Screening crystals that contain platinum for a chosen volume per atom

The question is which of 11 crystals that contain platinum has a volume per atom of 15.286 Å³ within 0.100 Å³. To answer it, we calculate the volume per atom with r2SCAN in VASP, taking the candidates one by one.

For each candidate the mean atomic mass is already known, as the following table shows.

| candidate | structure | mean atomic mass (u) |
|---|---|---|
| Al7Co3Ni2Pt2 | P2/m | 62 |
| Al3NiCuPt | P4mm | 66 |
| Ni2Pt2Si3Ge | Pm | 83 |
| NiPd3Pt2Ge3 | Pm | 110 |
| PtB | Cmcm | 103 |
| Pd3PtSiGe3 | Imm2 | 95 |
| NbPtIrW | Pmm2 | 166 |
| NbPt2Mo | Pm | 145 |
| Al5Ni4Pt | P4/mmm | 56 |
| Pd3PtSi4 | Pm | 78 |
| PtIr7 | Cmmm | 193 |

Among crystals that contain platinum, a higher mean atomic mass has mostly gone together with a larger volume per atom in earlier results. We use this trend to decide which candidate to try next.

We start with Al7Co3Ni2Pt2, whose volume per atom comes out as 12.463 Å³. As the last result is too low, we pick NbPt2Mo, whose mean atomic mass of 145 u is higher, and find 15.784 Å³. Since the result is too high, NiPd3Pt2Ge3 comes next. Its mean atomic mass of 110 u is lower. The calculation gives 14.690 Å³. At this point the search can go no further. The rule we have followed, together with what the calculations have shown, puts the mean atomic mass of the wanted crystal somewhere between 110 u and 145 u, yet none of the remaining candidates lies there. Of everything computed in the three runs, the value for NbPt2Mo came closest, at 15.784 Å³.